## Finding the right biaxial strain in the (010) plane for the density of Y3Sc2In3N8 (Cm)

In this part we want to find the biaxial strain in the (010) plane at which the density of Y3Sc2In3N8 (Cm) reaches 6.36 g/cm³, within 0.01 g/cm³. To answer this we ran calculations with PBEsol in VASP. The runs were limited to 0, +1, +2 and +3 %, so no other settings were available to us.

The first run, at 0 %, gives 6.55 g/cm³. So far the value is too high. We know that stretching a crystal usually lowers its density, so the next step was +1 %, which gave 6.45 g/cm³. The linear estimate from the last two runs is about +1.9 %. We used +2 %, the nearest available setting, which gives 6.36 g/cm³. That is within the tolerance, so the search stops here.

The table below lists all the runs described above, in the order in which they were made.

```
strain (%)  density (g/cm³)
0                      6.55
1                      6.45
2                      6.36
```